I look among 11 crystals that contain phosphorus for one with a density of 4.14 g/cm³, within 0.06 g/cm³. Each candidate is calculated separately with CHGNet 0.3.0 in the chgnet package.

The following table gives the known mean atomic mass of every candidate.

<table>
<tr><th>candidate</th><th>structure</th><th>mean atomic mass (u)</th></tr>
<tr><td>Ga2AsP</td><td>R3m</td><td>61</td></tr>
<tr><td>GaAlP2</td><td>R3m</td><td>40</td></tr>
<tr><td>AlGa2P3</td><td>Cm</td><td>43</td></tr>
<tr><td>AlGaAsP</td><td>Pmc2_1</td><td>51</td></tr>
<tr><td>AlGa2SbP2</td><td>Imm2</td><td>58</td></tr>
<tr><td>ZnGeP2</td><td>I-42d</td><td>50</td></tr>
<tr><td>ZnSnPF</td><td>P4/mmm</td><td>59</td></tr>
<tr><td>Al3AsP2</td><td>Imm2</td><td>36</td></tr>
<tr><td>TaVP2O10</td><td>Amm2</td><td>32</td></tr>
<tr><td>Ga5As2P3</td><td>R3m</td><td>59</td></tr>
<tr><td>NiP2O6</td><td>P-31m</td><td>24</td></tr>
</table>

I choose the candidates using a trend from earlier results: among crystals that contain phosphorus, the density is mostly higher where the mean atomic mass is higher. My first calculation is for AlGaAsP, which gives 3.81 g/cm³. I need a higher value, so I go to a crystal with a higher mean atomic mass. For AlGa2SbP2, with 58 u, I get 4.17 g/cm³. It matches the target of 4.14 g/cm³ within the tolerance, so this is the crystal I was looking for.